### Finding a crystal with a chosen band gap among crystals that contain nitrogen

Among 11 crystals that contain nitrogen, one with a band gap of 1.2 eV (tolerance 0.2 eV) is sought. Each candidate is calculated separately, N12 in VASP. Known mean atomic mass of each candidate:

| candidate | structure | mean atomic mass (u) |
|---|---|---|
| BaMg2N2 | P-3m1 | 43 |
| InAlN2 | P-4m2 | 42 |
| AlN | rock salt | 20 |
| AlN | NiAs type | 20 |
| Mg2PN3 | Cmc2_1 | 20 |
| ZrWMoN3 | Imm2 | 69 |
| VMo3N4 | P-3m1 | 49 |
| AlN | zinc blende | 20 |
| GeN2 | Pa-3 | 34 |
| InN | zinc blende | 64 |
| PtN2 | Pa-3 | 74 |

The choice of candidates follows a trend seen earlier for crystals that contain nitrogen. Those with a higher mean atomic mass mostly have a smaller band gap.

1. Run 1, AlN (rock salt): 5.0 eV.
2. Too high. ZrWMoN3, whose mean atomic mass is 69 u, is higher in mean atomic mass and gives 0.0 eV.
3. The result is too low. Moving to a lower mean atomic mass, VMo3N4 at 49 u gives 0.0 eV.
4. Below target. Next is GeN2, with a lower mean atomic mass of 34 u: 2.7 eV.
5. A straight line through the last two results puts the target at a mean atomic mass of about 42 u. Nearest remaining: InAlN2 (42 u), which gives 1.3 eV.

The result is close enough to 1.2 eV, and the search ends with this crystal.